Target: a lattice parameter a of 2.6887 Å for Co (hcp), give or take 0.0100 Å. The setting to find is the share of Co replaced by Ir. Calculations are done with PBE in VASP 6.6.1. The available settings are 0, 25, 50, 75 and 100 %. There are no runs at any other setting.

The first calculation, at 100 %, yields 2.7473 Å. Too high at an extreme setting means the search can only move one way. The next run uses 50 % and returns 2.6850 Å.

That is close enough to 2.6887 Å, within the tolerance, so the search ends after two runs. Exactly 2.6887 Å lies at about 53.0 %, interpolated between runs.